Using UPET with PET-OMAD-S, runs for Ga2AsP (P2_1/m) at different values of share of Ga replaced by Al are made until the lattice parameter c comes within 0.0090 Å of 6.8892 Å. Available settings for the runs: 0, 25, 62.5, 75 and 100 %, and no others.

A first run is made at 100 % and gives 7.0434 Å. With the starting run at the edge of the range and its value too high, all remaining candidates lie on one side. Result for 62.5 %: 6.9585 Å. From the last two runs, a linear estimate gives roughly 32 %. The closest setting that can be run is 25 %, and it yields 6.8910 Å. Close enough to 6.8892 Å. Done after three runs.

All runs described above are listed below in the order they were made.

```
share replaced (%)   c (Å)
100                 7.0434
62.5                6.9585
25                  6.8910
```